To find the strain along [0001] under uniaxial stress that gives MgGeN2 (R-3m) a band gap of 3.479 eV (within 0.009 eV), I ran VASP 6.6.1 with HSEsol at several settings. I didn't relax the structures with the method used here. They had been relaxed with PBE beforehand. We can only run it at -1.6, -0.8, 0, +0.8 and +1.6 %.

The first run, at 0 %, gave 3.392 eV. That is too low. One run doesn't tell which way to go, so I ran a second one at -1.6 %. It gave 3.505 eV. The runs at -1.6 % and 0 % bracket the target. Next was -0.8 %, in between. That gave 3.460 eV. No setting hits the target. -1.6 % and -0.8 % sit next to each other, and 3.479 eV falls between their results. Neither is close enough. The best is -0.8 % at 3.460 eV. Linear interpolation puts the target at about -1.14 %.